**On the pressure at which Na2O (antifluorite) attains a prescribed minimum direct gap**

We seek the pressure at which Na2O (antifluorite) attains a minimum direct gap of 5.86 eV, within 0.05 eV, using mBJ calculations in VASP. All structures had been relaxed beforehand at the PBEsol level. Calculations are, however, available only at 0, 5, 10 and 15 GPa, so the answer must be drawn from these settings alone.

Starting at 0 GPa, one obtains 5.12 eV. At the extreme setting tried first, the value came out too low. This leaves only the settings on one side of it, and of these 10 GPa is the next to be tried, yielding 5.84 eV. The result lies within the tolerance, so no further runs are needed.